Problem: at which biaxial strain in the (110) plane does the strain normal to the plane of CdNi2O4 (spinel) reach −1.72 %, within 0.20 %? Calculations with PBEsol in Quantum ESPRESSO answer this. The calculations are restricted to the settings -1.5, -0.75, +0.75 and +1.5 %.

At −0.75 %, the first run yields 0.98 %. With the value too high, the next setting is chosen on the side indicated by physics: a crystal that is stretched in a plane usually gets thinner across it. This gives +0.75 %, with the result −0.89 %. A straight line through the last two runs reaches the target at about +1.42 %. The nearest available setting is +1.5 %, which gives −1.82 %. The result lies within the tolerance, and the search stops here, after three runs.

The table below collects every run described so far, in the sequence in which they were performed.

\begin{tabular}{lr}
\hline
strain (\%) & normal strain (\%) \\
\hline
-0.75 & 0.98 \\
0.75 & -0.89 \\
1.5 & -1.82 \\
\hline
\end{tabular}